## Which of the nitrogen-doped crystals reaches the wanted maximum gap near the Fermi level?

We calculate the maximum gap near the Fermi level of 14 nitrogen-doped crystals one by one with PBE in VASP until one reaches 0.87 eV within 0.10 eV. The candidates and their changes in volume per atom, known from earlier calculations, appear in the table.

| candidate | crystal structure | defect | change in volume (%) |
|---|---|---|---|
| Al2O3 | R-3 | N-doped, cell of 40 atoms | 0.7 |
| Si5SnC6 | R3 | N-doped, cell of 24 atoms | 0.0 |
| Mg2Zn3O5 | C2/m | N-doped, cell of 30 atoms | 0.2 |
| Mg2C2S3O3 | C2 | N-doped, cell of 30 atoms | 1.2 |
| V2O5 | Pnma | N-doped, cell of 28 atoms | -4.1 |
| La5YO9 | R3 | N-doped, cell of 30 atoms | 0.2 |
| ZrO2 | P2_1/c | N-doped, cell of 24 atoms | 0.6 |
| YScTa2O8 | P2 | N-doped, cell of 24 atoms | 1.0 |
| TiSiC2 | P6_3mc | N-doped, cell of 32 atoms | -0.5 |
| TeO2 | P4_32_12 | N-doped, cell of 24 atoms | 0.2 |
| Mg2GeO4 | P-3m1 | N-doped, cell of 28 atoms | 0.7 |
| La2Hf2O7 | Fd-3m | N-doped, cell of 44 atoms | 0.3 |
| MgSn2PbO6 | R3 | N-doped, cell of 30 atoms | -0.2 |
| SnSiO4 | P2_1 | N-doped, cell of 24 atoms | -3.2 |

For nitrogen-doped crystals, earlier results show that the maximum gap near the Fermi level mostly rises with the change in volume per atom, with a larger change in volume per atom giving a larger maximum gap near the Fermi level. This steers the search.

1. Our first calculation, for N-doped Mg2Zn3O5, yields a maximum gap near the Fermi level of 1.43 eV.
2. The result is too high, so we move to a crystal with a smaller change in volume per atom: N-doped TiSiC2, with -0.5 %. It gives 0.88 eV.

This crystal is the one the search looks for, so it ends here.